### HfN (rock salt): setting the volume per atom by pressure

The question is which pressure brings the volume per atom of HfN (rock salt) to 11.07 Å³, within 0.03 Å³. Calculations with PBEsol in the unnamed plane-wave code answer it. Runs are possible only at -2, 0, 9 and 15 GPa.

Starting at 0 GPa yields 11.40 Å³. The value so far is too high. It is known that pressure lowers the volume per atom. This points to 9 GPa. The run there gave 11.07 Å³. This matches the target within the tolerance. The search ends here.